Goal: find the strain along [001] under uniaxial stress at which BaSrZr2O6 (Pmm2) has a transverse strain of -0.540 %, within 0.070 %. We use PBEsol calculations in VASP. The data set covers -3, -1.5, +1.5 and +3 % and no other settings.

Run 1 is at -1.5 %. The result is 0.310 %. The last value was too high. It is known that a crystal that is stretched in one direction usually shrinks across it. The next run therefore uses +1.5 %, and the result is -0.347 %.

A linear estimate places the target at about +2.4 %. So the next run is at +3 %, which gives -0.720 %. There is no setting within the tolerance. The target, -0.540 %, lies between the results for +1.5 % and +3 %. No other setting falls between these two. Of the two, +3 % is closer, with -0.720 %. A linear estimate for the target is about +2.3 %.